Adjusting the thickness of a film with (10-10) faces to obtain a chosen electron affinity for MgO (P6_3/mmc)

The aim of this part is to find the thickness of a film with (10-10) faces at which the electron affinity of MgO (P6_3/mmc) reaches 1.98 eV, to within 0.01 eV, using RPBE calculations in VASP. Before these calculations, the structures of the crystals had been relaxed with a different method, PBEsol. Only the settings 9.1, 12.1, 15.1 and 18.1 Å were available for the runs.

A first run was made at 18.1 Å and gave 1.88 eV.

A value below the target was obtained in the first run, which used a setting at one end of the range. The search is therefore continued on the one remaining side, with 12.1 Å. The result is 1.93 eV.

The previous step went the right way without getting far enough, and so the next run at 9.1 Å, further on, gives 1.98 eV.

As this falls within the allowed deviation from 1.98 eV, the search stopped here, having taken three runs in total.

To give a complete picture, the runs are set out below in the same order in which they were made.

<table>
<tr><th>thickness (Å)</th><th>electron affinity (eV)</th></tr>
<tr><td>18.1</td><td>1.88</td></tr>
<tr><td>12.1</td><td>1.93</td></tr>
<tr><td>9.1</td><td>1.98</td></tr>
</table>